Using AM05 in SIESTA, the density is calculated for one candidate after another, in order to find which of 13 crystals that contain antimony reaches 6.1 g/cm³ within 0.2 g/cm³. The following table gives the mean atomic mass of all candidates, as known beforehand.

```
candidate              mean atomic mass (u)
BiSb (P2/c)                           165.4
TiNiSb (half-Heusler)                  76.1
Ga5In3SbAsP6 (Cm)                      67.2
TaPb2SbO6 (Amm2)                       81.3
SrCaCd4Sb4 (C2/m)                     106.4
CaCd2Sb2 (P-3m1)                      101.7
Al2GaInSb4 (R3m)                       90.7
ScSb (P6_3/mmc)                        83.4
In8SbAsP6 (Cm)                         81.3
TiFeSb (half-Heusler)                  75.2
Al6GaSbAs6 (Cm)                        57.4
Al3Sb2As (I-4m2)                       66.6
CaSbBr (Fdd2)                          80.6
```

Since earlier results for crystals that contain antimony show that a higher mean atomic mass mostly accompanies a higher density, this relation serves as a guide in choosing among the candidates.

The first candidate is Al2GaInSb4, whose density comes out as 4.9 g/cm³.

To raise the result, the search moves to a higher mean atomic mass: SrCaCd4Sb4, with 106.4 u, gives 6.2 g/cm³.

The search is thus complete: this crystal meets the requirement within the tolerance.